Which of 11 crystals that contain magnesium has a band gap of 3.71 eV, within 0.20 eV? To answer this, the band gap is calculated candidate by candidate at the HSE06 level using VASP 6.6.1. The crystal structures had previously been relaxed with PBE. The candidates and their known values of the mean atomic mass are given in the following table.

| candidate | structure | mean atomic mass (u) |
|---|---|---|
| BaNa2MgN2O8 | P-3 | 25.97 |
| SrMgTeSe | R3m | 79.62 |
| Mg2SiGeO6 | R3 | 24.53 |
| K2Mg2SbP | P3m1 | 46.59 |
| Mg2TiSiO6 | R3 | 22.06 |
| Mg4CdO5 | Immm | 28.96 |
| RbMgCl3 | P6_3/mmc | 43.22 |
| La2MgO4 | I4/mmm | 52.30 |
| CsMgI3 | P6_3/mmc | 107.58 |
| MgZn2Te2Se | P3m1 | 81.54 |
| BaMgTeS | R3m | 80.32 |

For crystals that contain magnesium, earlier data suggest that the band gap is mostly smaller where the mean atomic mass is higher, which is used to direct the search. The first candidate, K2Mg2SbP, gives a band gap of 0.68 eV. The result is below the target, so Mg2TiSiO6, with a lower mean atomic mass of 22.06 u, is calculated next and gives 5.12 eV. A straight line through the last two results places the target at a mean atomic mass of about 29.85 u. Of the remaining candidates, Mg4CdO5 (28.96 u) comes closest and gives 3.72 eV. This crystal therefore meets the criterion of 3.71 eV, and the search concludes after three runs.